At which pressure does the density of GaInP2 (R3m) come to 4.41 g/cm³, within 0.01 g/cm³? The question was answered with GFN1-xTB calculations carried out in tblite. Runs are available at 0, 1.5, 3 and 4.5 GPa and at no other settings, which means the setting in question can only be one of these.

The first run, at 0 GPa, gives 4.24 g/cm³. It is known that pressure raises the density. With the current value too low, this pointed the search toward 1.5 GPa, and the run there gave 4.33 g/cm³. Drawing a straight line through the two most recent points puts the target at roughly 2.8 GPa, and the run at 3 GPa, the nearest available setting, yields 4.41 g/cm³. The result is within the tolerance of the target, which concludes the search.